### Setting the lattice parameter b of Si13Ge (Cm) by adjusting the pressure

I want the pressure at which Si13Ge (Cm) has a lattice parameter b of 3.8456 Å, to within 0.0010 Å. To find it, I run PBEsol calculations in VASP. I can only carry out calculations at 0, 0.5, 1 and 1.5 GPa and at no other setting.

The first run, at 0 GPa, gives 3.8561 Å. 1 GPa is the next setting I try, because the value is too high and pressure usually shortens the lattice parameters. It yields 3.8426 Å. I choose 0.5 GPa, which lies between 0 GPa and 1 GPa, because the target lies between their results. This gives 3.8493 Å. Since 0.5 GPa and 1 GPa are adjacent settings whose results straddle the target of 3.8456 Å, and both fall outside the tolerance, no setting succeeds. I report 1 GPa as the closest, with 3.8426 Å, and an interpolated estimate of about 0.78 GPa.

The table below lists every run I made, in the order I made them.

```
pressure (GPa)   b (Å)
0               3.8561
1               3.8426
0.5             3.8493
```